### Search among films with (001) faces that contain silicon for a specified work function

This section describes a search among 12 films with (001) faces that contain silicon for a work function of 4.39 eV (tolerance 0.04 eV). Candidates were calculated sequentially with PBEsol in Quantum ESPRESSO 7.5.

Earlier calculations provide the mean nearest-neighbour distance for every candidate. These values are collected in the following table.

```
candidate,crystal structure,film,mean nearest-neighbour distance (Å)
Ca3Sc2Si5(001),–,"10 Å, Sc at the surface",2.6765
PdSi(001),P2_13,4.8 Å,2.4603
NiSi(001),Pnma,11.1 Å,2.2597
LaNiSi2(001),Cmcm,6.1 Å,2.5078
HfMoSi(001),Pnma,8.1 Å,2.5612
Sr2Ca3Si5(001),–,"10 Å, Sr at the surface",2.7307
IrSi(001),Pnma,12.6 Å,2.3936
Ni2PtSi3(001),–,"8 Å, Pt at the surface",2.2885
La3ZrSi4(001),–,"12 Å, Zr at the surface",2.7441
Si(001),–,"10 Å, Si at the surface",2.4205
CoNi2Si6(001),Immm,22.6 Å,2.2964
MnCoSi(001),Pnma,6.8 Å,2.2966
```

Among films with (001) faces that contain silicon, a larger mean nearest-neighbour distance has in earlier results mostly gone with a smaller work function. The selection of candidates was guided accordingly.

We began with NiSi(001), obtaining a work function of 4.50 eV.

As the result exceeds the target, we turned to Ni2PtSi3(001), whose mean nearest-neighbour distance is larger (2.2885 Å). The calculated value is 4.76 eV.

Contrary to the expected trend, Ni2PtSi3(001) moves the result away from the target, so the mean nearest-neighbour distance cannot be the sole guide. Being above the target, this result points to a larger mean nearest-neighbour distance. IrSi(001), with 2.3936 Å, was therefore calculated next and gives 4.88 eV.

The result for IrSi(001) moved away from the target, contrary to the rule of thumb, so the mean nearest-neighbour distance is evidently not the only factor. Since the result is too high, a candidate with a larger mean nearest-neighbour distance was selected, namely HfMoSi(001) (2.5612 Å), which gives 4.37 eV.

The search thus ends with this crystal, whose value agrees with the target of 4.39 eV within the tolerance.